## Searching crystals that contain tin for a target density

We searched 10 crystals that contain tin for one with a density of 7.5 g/cm³, within 0.1 g/cm³. Each candidate was calculated in turn with PBE in VASP 6.6.1. Below, the candidates are listed with their known mean atomic mass.

| candidate | structure | mean atomic mass (u) |
|---|---|---|
| NiCu2AuSn2 | I4mm | 103.4 |
| Fe6Si3Ge2Sn | P3m1 | 56.9 |
| In2Au3Sn3 | Pm | 147.1 |
| NiAuSnSb | P3m1 | 124.0 |
| NiCuSn2 | P-3m1 | 89.9 |
| Sc2Au2Sn | P4/mbm | 120.5 |
| NiSnSe | P2_13 | 85.5 |
| Ag3Pt3SnSb | Pmm2 | 143.7 |
| La3Sn | Cu3Au type | 133.9 |
| Pt4Si3Sn3 | P-6m2 | 122.1 |

The choice of candidates followed a trend from earlier results for crystals that contain tin. In these, the mean atomic mass and the density mostly rise together. The first calculation, for Ag3Pt3SnSb, gives 13.1 g/cm³. The value is too high. The next candidate, Fe6Si3Ge2Sn, has a lower mean atomic mass of 56.9 u and gives 6.7 g/cm³. The result falls short of the target. NiSnSe, with its higher mean atomic mass of 85.5 u, gives 7.5 g/cm³. NiSnSe gives 7.5 g/cm³, which meets the target of 7.5 g/cm³. In total we made three runs.